This section looks for the pressure at which the minimum optical phonon frequency of Mg3ZnO4 (Pm-3m) is 206.04 cm⁻¹, within 0.90 cm⁻¹. All runs use r2SCAN in the unnamed plane-wave code. The accessible settings are limited to 0, 5, 10, 15 and 20 GPa, and no intermediate values can be run.

The first run, at 0 GPa, gives 190.54 cm⁻¹. With the first run at the end of the available range and its result too low, all remaining candidates lie on one side. 5 GPa is tried next and gives 196.77 cm⁻¹.

This moved toward the target without reaching it, so 15 GPa is tried next and gives 205.41 cm⁻¹. Here the result falls within the tolerance, which concludes the search.